The question is at which pressure the lattice parameter a of MgNi3C (Pm-3m) comes to 3.68 Å, within 0.01 Å. The runs use LDA in VASP. Calculations can be done at 0, 3, 6 and 12 GPa and at no other setting.

At 0 GPa, the first run gives 3.74 Å. Result so far: too high. From physics, pressure usually shortens the lattice parameters. The search therefore continues with 6 GPa, which gives 3.70 Å. Not far enough yet. Going further, to 12 GPa, gives 3.68 Å. The result is close enough to the target. No further run is needed.